Objective: find the thickness of a film with (100) faces at which the surface energy of Ti2SiC (Pmn2_1) reaches 1.958 J/m² within 0.002 J/m². Each run is a PBE calculation in GPAW. Runs are available only at the following settings: 4.5, 6, 7.5 and 8.9 Å.

The first run is made at 4.5 Å and gives 2.288 J/m².

First run: boundary setting, value too high. Consequently only one direction is open. The next run, with 7.5 Å, returns 1.957 J/m².

This value lies within the tolerance around the target of 1.958 J/m², so the search stops here.